# Finding the pressure at which V2CuS4 (spinel) reaches a target density

Which pressure gives V2CuS4 (spinel) a density of 4.337 g/cm³, within 0.010 g/cm³? Runs with PET-OMat-S in UPET 0.3.1 are carried out until this is settled. Runs are available at 0, 1.5, 3, 4.5 and 6 GPa and at no other settings.

Starting at 0 GPa, the value comes out as 4.059 g/cm³.

It is known that pressure raises the density. With the present value too low, the search therefore continues with 1.5 GPa, and the result is 4.127 g/cm³.

According to a straight line through the last two points, the target lies at roughly 6.1 GPa. At 6 GPa, the nearest available setting, the value is 4.339 g/cm³.

This agrees with the target of 4.337 g/cm³ within the tolerance, which concludes the search after three runs.

The following table records each of the preceding runs, arranged in the order in which they were made.

```
pressure (GPa),density (g/cm³)
0,4.059
1.5,4.127
6,4.339
```